Target: in-plane stress of MoP (NiAs type) equal to 6.9 GPa within 0.7 GPa, varying biaxial strain in the (0001) plane. Method r2SCAN, code VASP 6.6.1. The setting can only take the values -2, -1, +1 and +2 %.

The initial calculation at -2 % gives -7.5 GPa. The value so far is too low. Since more stretching needs more tensile stress, the next setting to try is -1 %, which gives -3.7 GPa. From a linear estimate the target lies at about +1.8 %, so next is +2 %, the closest available. It gives 6.9 GPa. This meets the target within the tolerance. Total: three runs.